The aim here is to find the strain along [100] under uniaxial stress at which the mean nearest-neighbour distance of Mo3P (I-42m) comes to 2.445 Å, within 0.001 Å. Each step is a PBEsol calculation run in Quantum ESPRESSO 7.5. Calculations are available only at -1.6, -0.8, 0, +0.8 and +1.6 %, so the answer has to be one of these settings.

The search opens with a run at -0.8 %, which gives 2.449 Å. With the value too high, the relevant fact is that stretching a crystal usually moves its atoms apart. Accordingly the next run uses -1.6 %, giving 2.444 Å. This lies within the tolerance, so 2.445 Å counts as reached after two runs in total. If we interpolate between the runs, we find that precisely 2.445 Å corresponds to about -1.440 %.